The share of Cd replaced by Ca at which the heat capacity at 300 K of CdO (rock salt) comes to 21.8 J/(K·mol of atoms), within 0.1 J/(K·mol of atoms), is sought. Calculations were performed with PBEsol in VASP. No settings other than 0, 25, 50, 75 and 100 % were considered in the calculations.

The first run, at 0 %, gives 22.9 J/(K·mol of atoms).

A value that was too high was obtained in the first run, which used one of the two extreme settings. The remaining candidates all lay on one side, and 50 % was taken next. The result was 22.1 J/(K·mol of atoms).

A linear estimate through the last two results gives about 69 %. The closest available setting, 75 %, is used next and yields 21.8 J/(K·mol of atoms).

The target 21.8 J/(K·mol of atoms) is thereby reached within the tolerance, and no further runs were made.